We want to find the share of Ga replaced by Al at which Ga3InO6 (R3) has a band gap of 2.883 eV, give or take 0.080 eV. To do so, we run calculations with PBE in VASP 6.6.1. Only the following settings can be computed: 0, 33.3, 66.7 and 100 %.

At 100 %, the starting point, the result is 3.498 eV.

The first run already used a setting at one end of the available range, and its result came out too high. That leaves only settings on one side to try, so the next run uses 66.7 %. It gives 2.873 eV. With 2.873 eV at 66.7 %, the 2.883 eV target is met after two runs.